Target: a density of 6.494 g/cm³ ± 0.007 g/cm³ for Ni8Si7Ge (Cm). The setting varied is biaxial strain in the (001) plane, and each run is a PBEsol calculation in VASP 6.6.1. The available settings are limited to -1.5, -1, -0.5 and 0 %.

At 0 %, the starting point, the result is 6.398 g/cm³. The value so far is too low. Since stretching a crystal usually lowers its density, the next run used -0.5 %, which gave 6.435 g/cm³. On a straight-line estimate the target falls at about -1.30 %, so the next run is at the nearest setting, -1.5 %. It gives 6.508 g/cm³. As the target is bracketed by -1.5 % and -0.5 %, a calculation at the intermediate setting -1 % follows, giving 6.472 g/cm³. The settings -1.5 % and -1 % are adjacent, and their results bracket 6.494 g/cm³. Neither is close enough, so no setting is accepted. The nearest result is 6.508 g/cm³, from -1.5 %, and a straight line between the two points crosses the target at about -1.31 %.